The aim was to find the biaxial strain in the (001) plane for which the minimum direct gap of SnSiO4 (Pmn2_1) equals 1.72 eV within 0.03 eV. All runs used PBE in VASP 6.6.1. Calculations are available only at the following settings: -2.4, -1.2, 0, +1.2 and +2.4 %.

The first setting, +1.2 %, gives a value of 1.57 eV. The value falls short of the target. To establish the direction of change, a second calculation was performed at +2.4 %, yielding 1.42 eV. From a linear estimate based on the last two runs, the target should be reached near 0.0 %. The run at 0 %, the nearest available setting, gives 1.71 eV. The tolerance is thus satisfied, and the search terminates after three runs.